At which biaxial strain in the (001) plane does LaSb (rock salt) reach a density of 6.260 g/cm³, within 0.020 g/cm³? We answer that by running PET-OMat-S calculations in UPET. Keep in mind that the choices are -3, -2, -1 and 0 %. We can't do a run at any other setting.

We start at −3 % and get 6.501 g/cm³. So far the result is too high. The physics helps here: stretching a crystal usually lowers its density. Following that, we pick −2 %, which comes out at 6.385 g/cm³. A straight line through the last two runs hits the target at about −0.9 %. The nearest setting we can use is −1 %, which gives 6.274 g/cm³. This result meets the target within the tolerance, and with three runs made, we're finished.

Here are all the runs from above, in the order we did them.

| strain (%) | density (g/cm³) |
|---|---|
| −3 | 6.501 |
| −2 | 6.385 |
| −1 | 6.274 |